**In search of the right biaxial strain in the (0001) plane: the volume per atom of Zr2Hf2WC5 (R-3m)**

My question here is simple: what biaxial strain in the (0001) plane brings the volume per atom of Zr2Hf2WC5 (R-3m) to 11.758 Å³, give or take 0.020 Å³? To find out, I ran PET-OMAD-S calculations in UPET. The settings available to me were limited to -1, -0.5, 0, +0.5 and +1 %.

I started at 0 % and got 11.915 Å³. So far the value was too high. It is well established that stretching a crystal usually gives it more volume, so the next setting to try was -0.5 %, and it gave 11.837 Å³. By a straight line through the last two points, the target should lie around -1.01 %. At -1 %, the nearest setting, the result is 11.758 Å³. That result lies within the tolerance, so three runs were all it took.